### Finding the share of As replaced by P that gives ZnInAsTe (R3m) a chosen band gap

Using the unnamed code with PBEsol, we search for the share of As replaced by P at which the band gap of ZnInAsTe (R3m) equals 0.49 eV to within 0.01 eV. The settings open to us are limited to 0, 33.3, 66.7 and 100 %, so only these can be considered.

We begin at 33.3 %, which gives 0.32 eV. The value is below the target. With only one run we cannot yet tell the direction, so we try 0 % next, which gives 0.23 eV. A linear estimate from the last two runs points to about 96 %. The nearest setting we can use is 100 %, and it gives 0.49 eV. This value is close enough to the target, so the search is finished.